I want to know at what biaxial strain in the (001) plane the volume per atom of Mn3AgN (P-4m2) comes to 12.28 Å³, within 0.01 Å³, and I determine this from PBE calculations run in VASP. Only the following settings can be run: -1.5, -1, -0.5 and 0 %.

The first run, at 0 %, gives 12.45 Å³.

It is known that stretching a crystal usually gives it more volume. The value I have is too high, so I stepped to -1 % on the appropriate side and obtained 12.28 Å³. The result is within tolerance of the target, so no further runs are needed. Total: two runs.